## The biaxial strain in the (0001) plane at which ZnS (P6_3mc) reaches a target volume per atom

This section records a search for the biaxial strain in the (0001) plane that brings the volume per atom of ZnS (P6_3mc) to 19.03 Å³, with a tolerance of 0.02 Å³. All runs use LDA in VASP. Calculations are available only at the following settings: 0, +0.5, +1 and +1.5 %.

A first calculation at 0 % gives 18.66 Å³.

The next run uses +0.5 % and gives 18.79 Å³. This choice follows from the value so far being too low, since stretching a crystal usually gives it more volume.

A linear estimate from the last two runs puts the target at about +1.42 %. The closest setting available is +1.5 %, and it gives 19.04 Å³.

This value is acceptable, being within the tolerance, and the search concludes with three runs in all.